## Screening crystals of space group Cm by mean nearest-neighbour distance

We look for a crystal among 9 crystals of space group Cm whose mean nearest-neighbour distance is 2.702 Å, within 0.030 Å. The mean nearest-neighbour distance is calculated with PET-MAD-S 1.6, using UPET, for one candidate after the other.

Here are the candidates with their mean atomic mass, which is known in advance.

\begin{tabular}{lr}
\hline
candidate & mean atomic mass (u) \\
\hline
In2SbAs & 106.58 \\
HfMoO5 & 50.63 \\
MgCd3O4 & 53.19 \\
Al2Ga2InAs5 & 68.28 \\
VW2SiGe5 & 89.98 \\
TiTaCN & 63.71 \\
Ga4B2As3N3 & 47.27 \\
GaIn2B3N6 & 34.65 \\
TaNb5Bi6 & 158.28 \\
\hline
\end{tabular}

The choice of candidate is guided by earlier results for crystals of space group Cm, in which a higher mean atomic mass mostly came with a larger mean nearest-neighbour distance. For Al2Ga2InAs5, the first candidate, the calculated mean nearest-neighbour distance is 2.469 Å. Too low. The next choice is VW2SiGe5, with a higher mean atomic mass of 89.98 u, and it yields 2.624 Å. Drawing a straight line through the previous two points, the target should be near a mean atomic mass of 100.90 u. The nearest remaining candidate is In2SbAs, at 106.58 u, which gives 2.691 Å. The search ends here, as this crystal matches what we were looking for.